### Selecting one of the crystals of space group Pmm2 by its Debye temperature

Which of 9 crystals of space group Pmm2 has a Debye temperature of 421.61 K, within 10.00 K? We calculate the Debye temperature with PBEsol in VASP, one candidate at a time. We already have the mean atomic mass for all candidates. They are listed here.

| candidate | mean atomic mass (u) |
|---|---|
| AlGaIn2As3P | 73 |
| AlNi2Cu | 52 |
| AlGaIn2SbAs3 | 84 |
| MnCoNiPd | 70 |
| Mg2ZnHgTe3S | 91 |
| Al4As3P | 45 |
| GaIn3P4 | 67 |
| Zn4Te3S | 85 |
| Cd4TeSe3 | 102 |

In crystals of space group Pmm2, mean atomic mass and Debye temperature mostly move in opposite directions: a higher mean atomic mass goes with a lower Debye temperature. Earlier results show this, and we use it here.

For AlNi2Cu, the first candidate, the Debye temperature is 454.34 K. Since the result is too high, we choose a crystal with a higher mean atomic mass. This is MnCoNiPd, at 70 u. Its result is 428.12 K. So this is the crystal we were looking for.